**Lattice parameter a of Zn5Se2S3 (Cm) as a function of share of Zn replaced by Ga**

This entry determines the share of Zn replaced by Ga at which the lattice parameter a of Zn5Se2S3 (Cm) reaches 13.1435 Å, within 0.0090 Å, using PBE calculations in VASP 6.6.1. Calculations are available only at the following settings: 0, 6.67, 10 and 20 %.

The search begins at 20 %, with a result of 13.2125 Å. Too high a value at the very first setting, which lies at one end of the range, leaves settings on one side only. Of these, 6.67 % is tried next and gives 13.1199 Å.

The last two runs, joined by a straight line, point to roughly 10.1 %. 10 % is the closest setting available and yields 13.1486 Å. That result meets the target of 13.1435 Å within the tolerance, so no further runs are needed.

In the table that follows, each run is given in the order it was carried out.

```json
[
  {"share replaced (%)": 20, "a (Å)": 13.2125},
  {"share replaced (%)": 6.67, "a (Å)": 13.1199},
  {"share replaced (%)": 10, "a (Å)": 13.1486}
]
```